We looked for the biaxial strain in the (0001) plane at which TiTa7Al2C6 (P3m1) has a density of 11.95 g/cm³, to within 0.01 g/cm³, using PET-OMAD-S in UPET. Only the settings -1.5, -1, -0.5 and 0 % were available for the runs.

A first run was made at -1.5 % and gave 12.18 g/cm³. Because stretching a crystal usually lowers its density and the last result was too high, the next setting followed directly: -0.5 %. Its run gave 12.02 g/cm³. The last two runs, joined by a straight line, pointed to about -0.06 %. The next run was at 0 %, the nearest available setting, and gave 11.95 g/cm³. With that, the target was met and the search was closed.